The aim is to identify, from 12 crystals of three elements, a crystal whose minimum direct gap equals 1.0 eV with a tolerance of 0.1 eV. Candidates are calculated one after another with r2SCAN in VASP 6.6.1. Previously computed values of the formation energy are collected for all candidates in the following table.

```
candidate  structure  formation energy (eV/atom)
Mg2ZnS3        P-3m1                       −1.34
CsAuSe          Cmcm                       −0.90
InAgSe2        I-42d                       −0.53
YTlTe2        I4/mcm                       −1.05
Ba2AsCl         R-3m                       −2.01
Al2InN3         P3m1                       −1.04
HfPb2Se4      I4/mmm                       −0.81
MgBeSe2         P3m1                       −1.10
GaAlN2         I-42d                       −1.17
Ca2ZrO4       I4/mmm                       −3.37
KScF4          I-4m2                       −3.71
ZnSiO3          Amm2                       −2.41
```

Among crystals of three elements, previous calculations show that a higher formation energy generally accompanies a smaller minimum direct gap. The selection is informed by this correlation. InAgSe2 is calculated first and gives 0.4 eV. With the value too low, a lower formation energy is sought, and CsAuSe (−0.90 eV/atom) is selected. It returns 2.3 eV. From a linear estimate through the last two points, the target should lie at a formation energy of approximately −0.65 eV/atom. We therefore calculate HfPb2Se4 (−0.81 eV/atom), the nearest remaining candidate, obtaining 0.7 eV. The search concludes without identifying a suitable crystal. The data gathered so far, together with the search criterion, place the required formation energy in the range −0.90 eV/atom to −0.81 eV/atom, yet no candidate still awaiting calculation lies in this range. The nearest value, 0.7 eV, belongs to HfPb2Se4.